Using PET-OMat-S in UPET, I look for the biaxial strain in the (0001) plane at which the maximum zone-centre phonon frequency without LO shift of Li4CuAuSb2 (R3m) equals 361.1 cm⁻¹, within 0.5 cm⁻¹. You can choose among 0, +1, +2 and +3 %, since these are the settings at which runs can be done.

The first calculation is at 0 %. It gives 357.4 cm⁻¹.

Too low on the first run, at a setting that cannot be pushed further: so the remaining candidates all lie on one side. The next run uses +1 % and gives 361.4 cm⁻¹. The result lies within the tolerance, so I am done after two runs.